Matching a target formation energy within a set of crystals that contain indium

Our question is which of 16 crystals that contain indium has a formation energy of -0.99 eV/atom, allowing a tolerance of 0.05 eV/atom. We calculate the formation energy with PBE in CP2K 2026.2, one candidate after another.

Before we start, it helps to look at what earlier calculations tell us. The following table gives the volume per atom for each candidate.

<table>
<tr><th>candidate</th><th>volume per atom (Å³)</th></tr>
<tr><td>YAlInAs3 (I4mm)</td><td>22.9</td></tr>
<tr><td>AlGa2In2N5 (I-4m2)</td><td>13.2</td></tr>
<tr><td>AlGa4InAs3P3 (P1)</td><td>23.3</td></tr>
<tr><td>AlInO3 (R-3c)</td><td>10.3</td></tr>
<tr><td>AlGaIn2P4 (P3m1)</td><td>23.8</td></tr>
<tr><td>YScAlInN4 (Pmm2)</td><td>12.3</td></tr>
<tr><td>TiInN2 (P4/mmm)</td><td>11.6</td></tr>
<tr><td>AlGaInAs3 (P3m1)</td><td>25.7</td></tr>
<tr><td>CuInS2 (I-42d)</td><td>22.0</td></tr>
<tr><td>Lu2InN3 (Immm)</td><td>13.5</td></tr>
<tr><td>AlIn3Sb4 (R3m)</td><td>35.2</td></tr>
<tr><td>AlIn2As2P (Cm)</td><td>26.5</td></tr>
<tr><td>Lu3InN (Pm-3m)</td><td>20.6</td></tr>
<tr><td>YSc4Al2InN8 (Pm)</td><td>11.4</td></tr>
<tr><td>Al2InSbAs2 (I-4m2)</td><td>27.8</td></tr>
<tr><td>In5BiSb4 (R3m)</td><td>37.5</td></tr>
</table>

We can let earlier results guide the search. Among crystals that contain indium, those with a larger volume per atom have mostly also shown a higher formation energy.

The first candidate is AlIn3Sb4, and the calculation gives a formation energy of -0.14 eV/atom. The result is too high. Following our rule, we turn to CuInS2, which has a smaller volume per atom of 22.0 Å³, and obtain -0.54 eV/atom. Since the result is too high, the next candidate should have a smaller volume per atom. Lu2InN3, at 13.5 Å³, gives -1.12 eV/atom. This is too low, so we next try a crystal with a larger volume per atom: Lu3InN, whose volume per atom is 20.6 Å³. It gives -1.00 eV/atom. So this is the crystal we were looking for, with a result close enough to -0.99 eV/atom. The search took four runs.